# Finding the biaxial strain in the (010) plane at which CoNiSi2 (P2_1) reaches a target density

To find the biaxial strain in the (010) plane that gives CoNiSi2 (P2_1) a density of 6.619 g/cm³ (within 0.010 g/cm³), I ran a series of r2SCAN calculations in VASP 6.6.1. Runs can be set up at 0, +1.2, +2.4 and +3.6 %, but not at any setting other than these.

The first calculation is at 0 % and yields 6.706 g/cm³.

So far the result is too high, and because stretching a crystal usually lowers its density, the search moves to +1.2 %. That run gives 6.615 g/cm³.

That is within tolerance of the target, so the search stops here.